How to find the strain along [010] under uniaxial stress that gives ScInN2 (Cm) a wanted band gap

Using PBE in GPAW, we calculate the band gap of ScInN2 (Cm) at several settings of the strain along [010] under uniaxial stress, looking for the one that gives 1.40 eV within 0.01 eV. Runs are available at -2.25, -1.5, -0.75 and 0 % and at no other settings.

We start at -2.25 % and get 1.35 eV.

The value from the first run, made at the end of the range, is too low. The remaining settings all lie on one side, so -1.5 % comes next. It yields 1.40 eV.

We are now close enough to the target of 1.40 eV, and the search is complete after two runs.